In this example we search for a value of the biaxial strain in the (001) plane. At that value, the density of GaCuSiO4 (Cc) should be 4.437 g/cm³, give or take 0.010 g/cm³. We use PBE in the unnamed plane-wave code for every run. Only the following settings can be chosen for a run: -1.5, 0, +1.5 and +3 %.

We begin at 0 %. The first run gives 4.524 g/cm³.
The current value is too high. Here the physics helps, since stretching a crystal usually lowers its density. The next setting is therefore +3 %. It gives 4.343 g/cm³.
A linear estimate from the last two runs points to about +1.4 %. We cannot use that exact value. The closest setting is +1.5 %, and it gives 4.432 g/cm³.
The target is reached at +1.5 %. The calculated value there is 4.432 g/cm³. We used three runs in total.